The aim here is to find, among 9 crystals of space group Cm, one with a density of 6.162 g/cm³ to within 0.200 g/cm³. Each candidate gets its own PBEsol calculation in the unnamed code, one after the other. The mean atomic mass is already known for every candidate and is listed below.

| candidate | mean atomic mass (u) |
|---|---|
| InCdAgSe3 | 95.34 |
| Si9SnC2 | 32.96 |
| AlGa5As3P3 | 57.77 |
| Cs4P2S5 | 68.54 |
| Co7PtSiGe7 | 71.51 |
| ScGa3O6 | 35.01 |
| TiNi2Pt2Mo | 108.56 |
| Si7Ge5 | 46.65 |
| Sn2Pb4Te3Se3 | 140.49 |

Among crystals of space group Cm, a higher mean atomic mass has mostly gone with a higher density in earlier results, so that is our guide here.

We began with Cs4P2S5, whose density comes out at 3.194 g/cm³.

The value is too low, so we went for InCdAgSe3, which has a higher mean atomic mass of 95.34 u. It gives 5.732 g/cm³.

Drawing a straight line through the two latest results, the target should sit at a mean atomic mass of roughly 99.88 u. Among those left, TiNi2Pt2Mo is nearest at 108.56 u. Its result is 13.402 g/cm³.

The search ends here without a match. Going by the results so far and the rule that guided the search, the crystal we want should have a mean atomic mass between 95.34 u and 108.56 u, but none of the untried candidates falls in that range. The closest result came from InCdAgSe3, at 5.732 g/cm³.